I ask which of 11 crystals of space group P2_1/c has a band gap of 3.199 eV, within 0.100 eV, and calculate the band gap for one candidate at a time with PBEsol in CP2K. Before these calculations I relaxed the crystal structures with a different method, r2SCAN.

I list the candidates with their mean atomic mass, which is known in advance.

| candidate | mean atomic mass (u) |
|---|---|
| TaSeN | 91 |
| AgO | 62 |
| CuP2 | 42 |
| AgP2 | 57 |
| NiPtAs4 | 92 |
| GeS2O6 | 26 |
| TaFeO4 | 50 |
| Ca2ZrSnS6 | 48 |
| RhP2 | 55 |
| MgSc2GeO6 | 28 |
| TiGeO4 | 31 |

The choice is guided by a trend seen earlier for crystals of space group P2_1/c. Where the mean atomic mass is higher, the band gap is mostly smaller.

I start with TaFeO4 and obtain 0.000 eV.

That is too low, so I turn to a crystal with a lower mean atomic mass: GeS2O6, whose mean atomic mass is 26 u. It gives 3.225 eV.

This is the crystal I was looking for.